At which biaxial strain in the (10-10) plane would the density of Cd2Sn2Se3S (R3m) come to 6.49 g/cm³, within 0.01 g/cm³? We answered this with LDA runs in SIESTA. Only the settings -1, 0, +1 and +2 % were accessible to the calculations.

A first run at 0 % gave 6.45 g/cm³. -1 % came next and gave 6.52 g/cm³. It was chosen because the value had been too low and stretching a crystal usually lowers its density. Between the neighbouring settings -1 % and 0 % the result passed the target of 6.49 g/cm³, but both values were outside the tolerance. We therefore recorded -1 %, whose value of 6.52 g/cm³ was closest, and noted that a straight line between the two results reached the target at about -0.6 %.